This section searches 11 crystals of space group Imm2 for one with an effective electron mass of 0.486 mₑ to within 0.030 mₑ, calculating the effective electron mass of each candidate in turn with PBE in CP2K 2026.2.

Values of the band gap from earlier calculations are given for each candidate in the table below.

```
candidate,band gap (eV)
Sc2GeTe2S2,0.3
Si2N2O,4.7
ScTa2AlO8,2.7
YAl3InN5,1.4
BaCaTi2O6,2.4
Zn3Cd4S7,1.2
ScAlGaN3,1.6
SrHfAl2O6,4.1
CaMgTi2O6,2.3
ZrSi2GeO8,2.2
ScGaInN3,1.0
```

For crystals of space group Imm2, earlier results indicate that the effective electron mass is mostly larger when the band gap is larger. This is used to select candidates. The search begins with ScGaInN3, for which the calculated effective electron mass is 0.132 mₑ. Since the result falls short of the target, the search turns to CaMgTi2O6, whose band gap is larger, at 2.3 eV. Its result is 0.883 mₑ. The straight line through the two latest results reaches the target near a band gap of 1.6 eV. The nearest candidate left is ScAlGaN3, at 1.6 eV, which gives 0.506 mₑ. This meets the target within the tolerance, and the search among the crystals ends here.